# Minimum direct gap among crystals of space group R3m that contain selenium

We calculate the minimum direct gap of 11 crystals of space group R3m that contain selenium one after the other with LDA (VWN) in FLEUR, until a value lies within 0.060 eV of 1.576 eV. Lattice parameters and atomic positions were fixed at the values from a PBE+D3(BJ) relaxation.

The following table gives the known mean atomic mass of every candidate.

```json
[
  {"candidate": "Sb2TeSeS", "mean atomic mass (u)": 96},
  {"candidate": "Ga4Se3S", "mean atomic mass (u)": 68},
  {"candidate": "WSeS", "mean atomic mass (u)": 98},
  {"candidate": "InSbSe3", "mean atomic mass (u)": 95},
  {"candidate": "AlSbTeSe2", "mean atomic mass (u)": 87},
  {"candidate": "Al2SeS", "mean atomic mass (u)": 41},
  {"candidate": "InBiTeSe2", "mean atomic mass (u)": 122},
  {"candidate": "Sb2Te2Se", "mean atomic mass (u)": 116},
  {"candidate": "BiSbTe2Se", "mean atomic mass (u)": 133},
  {"candidate": "BiSbTeSe2", "mean atomic mass (u)": 123},
  {"candidate": "MoSe2", "mean atomic mass (u)": 85}
]
```

For crystals of space group R3m that contain selenium, earlier results indicate that the minimum direct gap is mostly smaller where the mean atomic mass is higher. The choice of candidates follows this trend.

We start with InBiTeSe2: 0.424 eV. That is too low, so a crystal with a lower mean atomic mass comes next: MoSe2, with a mean atomic mass of 85 u. It gives 1.538 eV. This crystal fits the requirement within the tolerance, which completes the search after two runs.